Problem: at which shear strain between [0001] and [1-100] does the mean nearest-neighbour distance of ZnTe (P6_422) reach 2.6531 Å, to within 0.0020 Å? We answer this with PBEsol calculations in VASP. Keep in mind that calculations are available only at 0, +2.25, +4.5 and +6.75 %, so the answer has to be one of these settings.

We start at +6.75 % and obtain 2.6314 Å.

A value that is too low at an extreme setting leaves only one direction open. Accordingly, +4.5 % was examined next, and it gave 2.6408 Å.

Drawing a straight line through the last two results, we expect the target at about +1.6 %. The nearest setting we can use is +2.25 %, and it gives 2.6518 Å.

The target is met within the tolerance, and the search is complete.